The task is to find the strain along [110] under uniaxial stress at which AlAs (zinc blende) has a density of 3.67 g/cm³, to within 0.01 g/cm³, using calculations with PBEsol in Quantum ESPRESSO 7.5. You are limited to the settings -3, -1.5, 0, +1.5 and +3 %, and no runs can be made at values in between.

Our first run is at 0 %, and it comes out at 3.69 g/cm³. Our current result is too high, and we know that stretching a crystal usually lowers its density. This tells us which side of the range to search, and the next run, with +3 %, gives 3.64 g/cm³.

A linear estimate from the last two runs puts the target at roughly +1.2 %. The nearest setting available is +1.5 %, which gives 3.67 g/cm³. This lies within the tolerance of the target, so the search ends here.